The target is a volume per atom of 9.719 Å³ for Mg6ZnO7 (R-3m), with a tolerance of 0.010 Å³. We vary the strain along [0001] under uniaxial stress and calculate each setting with PBE in VASP 6.6.1. The choice is limited to -1.6, -0.8, 0, +0.8 and +1.6 %. Runs at other settings are not possible.

We start at 0 % and obtain 9.668 Å³. The result so far is too low, and stretching a crystal usually gives it more volume. On that basis the search continues with +0.8 %, which returns 9.720 Å³.

The result lies within the tolerance, which completes the search after two runs. If we interpolate between the runs, the setting for exactly 9.719 Å³ comes out at about +0.785 %.